## Finding the biaxial strain in the (001) plane that gives V2W2CN3 (Pmm2) the wanted density

Which biaxial strain in the (001) plane gives V2W2CN3 (Pmm2) a density of 11.309 g/cm³, within 0.020 g/cm³? Calculations with MACE-MPA-0 in MACE 0.3.16 settle this. We pick the answer from -1, 0, +1 and +2 %, because those are the only settings we can run.

The first run, at 0 %, gives 11.410 g/cm³. So far the result is too high. We know that stretching a crystal usually lowers its density, so the next run uses +1 % and gives 11.296 g/cm³. This lies within the tolerance, so the search stops here after two runs. Interpolation between the runs places an exact 11.309 g/cm³ at roughly +0.89 %.